Searching zirconium vacancies in crystals that contain aluminium for a target defect formation energy

This search goes through 8 zirconium vacancies in crystals that contain aluminium until one reaches a defect formation energy of 2.328 eV within 0.100 eV. Calculations use PET-OMat-S in UPET, one candidate at a time. The maximum shift of a host atom of each candidate is known from earlier calculations:

```
candidate,crystal structure,defect,max. shift of a host atom (Å)
Zr3AlN,Cmcm,"Zr vacancy (15-fold site), cell of 29 atoms",0.14
Zr2Al,P6_3/mmc,"Zr vacancy (11-fold site), cell of 35 atoms",0.11
ZrAl3,I4/mmm,"Zr vacancy, cell of 31 atoms",0.13
Zr6AlSiC4,P-6m2,"Zr vacancy (site 2 of 3), cell of 35 atoms",0.76
Zr5Al2C3,R-3m,"Zr vacancy (site 1 of 3), cell of 29 atoms",0.13
Zr4AlGaC2,P-6m2,"Zr vacancy (site 2 of 2), cell of 31 atoms",0.19
ZrAl2,P6_3/mmc,"Zr vacancy, cell of 35 atoms",0.06
Zr2AlC,P6_3/mmc,"Zr vacancy, cell of 31 atoms",0.15
```

For zirconium vacancies in crystals that contain aluminium, earlier results link a larger maximum shift of a host atom to a higher defect formation energy in most cases. This trend guides which candidate is tried next. The first candidate is the Zr vacancy in ZrAl2, with a defect formation energy of 1.389 eV. The value falls short. The Zr vacancy in Zr4AlGaC2, with a larger maximum shift of a host atom of 0.19 Å, is tried next and gives 4.848 eV. The last two results, on a straight line, reach the target at a maximum shift of a host atom of about 0.10 Å. We take the Zr vacancy in Zr2Al (0.11 Å), the nearest remaining, and get 2.335 eV. This crystal meets the target of 2.328 eV within tolerance, so the search stops.